This section determines the share of Nb replaced by W at which the lattice parameter a of TaNbC2 (P-6m2) reaches 3.000 Å, within 0.004 Å, using r2SCAN calculations in VASP 6.6.1. Runs can be carried out at 0, 33.3, 66.7 and 100 %, and at no other setting.

A first calculation at 0 % yields 3.053 Å.

The value from the first run, made at the end of the available range, is too high. The search accordingly moves to the settings that remain on one side, beginning with 66.7 %, which gives 3.001 Å. This value lies within the tolerance of the target, so the search stops here.